**Screening crystals with the zinc-blende structure for a target value of the maximum zone-centre phonon frequency without LO shift**

Using r2SCAN+D3(BJ) in GPAW 26.7.0, the maximum zone-centre phonon frequency without LO shift is calculated for one candidate after another, in order to find which of 9 crystals with the zinc-blende structure reaches 178.78 cm⁻¹ within 8.00 cm⁻¹.

The values of volume per atom from earlier calculations are collected in the following table.

| candidate | volume per atom (Å³) |
|---|---|
| AlAs | 22.643 |
| InAs | 27.995 |
| InSb | 34.455 |
| MgTe | 33.206 |
| ZnS | 19.160 |
| HgTe | 34.938 |
| GaP | 20.304 |
| AlP | 20.342 |
| GaAs | 22.580 |

Among crystals with the zinc-blende structure, the maximum zone-centre phonon frequency without LO shift has in earlier results mostly fallen as the volume per atom rises, and the search is guided accordingly.

1. Starting with InAs, the calculated maximum zone-centre phonon frequency without LO shift is 215.23 cm⁻¹.
2. As the value exceeds the target, the next candidate should have a larger volume per atom. This is MgTe, at 33.206 Å³, which gives 244.67 cm⁻¹.
3. Against the rule of thumb, the result for MgTe lies further from the target. Evidently the volume per atom does not account for everything, and the search goes on. Since the value is too high, a candidate with a larger volume per atom is chosen, namely HgTe (34.938 Å³). The calculation gives 106.13 cm⁻¹.
4. A straight line through the last two results puts the target at a volume per atom of about 34.030 Å³. Of the crystals left, InSb comes nearest, with 34.455 Å³. It gives 178.42 cm⁻¹.

This crystal is therefore the one sought, and the search ends.